The search covers 11 crystals of two elements, with the goal of a volume per atom of 14.75 Å³ to within 0.80 Å³. Candidates are calculated one by one with PBE as implemented in VASP. The table lists each candidate together with its mean atomic mass, which is already known.

```
candidate,structure,mean atomic mass (u)
BC,Pmmm,11
MgSe2,Pnnm,61
Sc3I2,P-3m1,78
LiSb2,Fddd,83
B3N2,Pm-3m,12
TlRh2,fluorite,137
Cr3Co,Cu3Au type,54
MnAs,rock salt,65
Ba3Ir,P6/mmm,151
WF3,R-3m,60
SnSe4,P-43m,87
```

The choice is guided by earlier results for crystals of two elements, in which a higher mean atomic mass was mostly accompanied by a larger volume per atom. Starting with SnSe4, the search obtains a volume per atom of 26.86 Å³. Because the last result is too high, the search moves to a crystal with a lower mean atomic mass, namely Cr3Co (54 u). The result is 11.31 Å³. Drawing a straight line through the two most recent results points to a mean atomic mass near 61 u. Among the crystals left, MgSe2, at 61 u, is nearest, and its result is 23.84 Å³. The value exceeds the target. The next choice is WF3, which has a lower mean atomic mass of 60 u, and the calculation gives 17.81 Å³. The search ended without a match. Judging from the results so far and the rule that guided the search, the sought crystal should have a mean atomic mass between 54 u and 60 u, but none of the untried candidates falls in that range. The closest result, 17.81 Å³, belonged to WF3.